**Selecting from crystals of three elements by Fermi velocity**

Among 8 crystals of three elements, a crystal with a Fermi velocity of 2.65 ×10⁵ m/s, within 0.10 ×10⁵ m/s, is sought. Candidates are calculated one after another with r2SCAN+SOC, using the unnamed code.

For each candidate, the mean nearest-neighbour distance has already been calculated. The values are as follows.

```
candidate	mean nearest-neighbour distance (Å)
LuPd2Sn (Heusler)	2.885
ScPd2Sn (Heusler)	2.831
MoSiC2 (R3m)	1.929
TiPd2Sn (Heusler)	2.779
Al2SbAs (P4/mmm)	2.744
VSiC2 (R3m)	1.905
NbSiC2 (R3m)	1.960
WSiC2 (R3m)	1.929
```

The choice of the next candidate is guided by earlier results for crystals of three elements, in which a larger mean nearest-neighbour distance is mostly accompanied by a higher Fermi velocity.

1. Beginning with LuPd2Sn, the calculation yields a Fermi velocity of 6.04 ×10⁵ m/s.
2. As the value is too high, a candidate with a smaller mean nearest-neighbour distance is selected, namely VSiC2, with 1.905 Å. Its result is 2.66 ×10⁵ m/s.

The result matches the target of 2.65 ×10⁵ m/s within the tolerance, so this crystal is the one sought, found after two runs.